The question is which biaxial strain in the (001) plane brings the volume per atom of BaAl4 (I4/mmm) to 23.526 Å³, within 0.070 Å³. Calculations with LDA in VASP answer it. Runs are possible only at 0, +1.5, +3 and +4.5 %.

The first run, at +3 %, gives 23.327 Å³. The value so far is too low. It is known that stretching a crystal usually gives it more volume. This points to +4.5 %. The run there gave 23.666 Å³. Settings +3 % and +4.5 % are neighbours. Their results enclose 23.526 Å³. Neither is within the tolerance. The nearest result belongs to +4.5 %: 23.666 Å³. A linear estimate gives about +3.9 %.